# Search among crystals of space group R3 that contain oxygen for a target density

Which of 10 crystals of space group R3 that contain oxygen has a density of 6.36 g/cm³, within 0.09 g/cm³? Density is calculated for one candidate at a time with LDA in GPAW. Known values of mean atomic mass for all candidates:

```
candidate  mean atomic mass (u)
TiCd2SnO6                    49
MgZnSi2O6                    24
Cu2GeSnO6                    41
Mg2SiGeO6                    25
Zn4CdSnO6                    49
MgZnGe2O6                    33
Mg2HfGeO6                    40
Mg2GeSnO6                    34
ScAlBi2O6                    59
MgZnSn2O6                    42
```

For crystals of space group R3 that contain oxygen, earlier results indicate that the density is mostly higher where the mean atomic mass is higher. Candidates are selected accordingly.

Mg2GeSnO6 is calculated first. Result: 5.47 g/cm³. Since the value is below the target, MgZnSn2O6 is chosen for its higher mean atomic mass (42 u). Result: 6.42 g/cm³. With 6.42 g/cm³, MgZnSn2O6 meets the target of 6.36 g/cm³ after two runs.